At which biaxial strain in the (0001) plane does the volume per atom of MoP (WC type) reach 14.425 Å³, within 0.020 Å³? Calculations with PBE in CP2K 2026.2 answer this. Calculations are available only at the following settings: -1.5, -1, -0.5 and 0 %.

The first run, at 0 %, gives 14.619 Å³. The value so far is too high. Since stretching a crystal usually gives it more volume, the next run moves to -0.5 %, which gives 14.516 Å³. Drawing a straight line through the last two results puts the target near -0.94 %. At the nearest setting, -1 %, the result is 14.415 Å³. With this value inside the tolerance, no further runs are needed.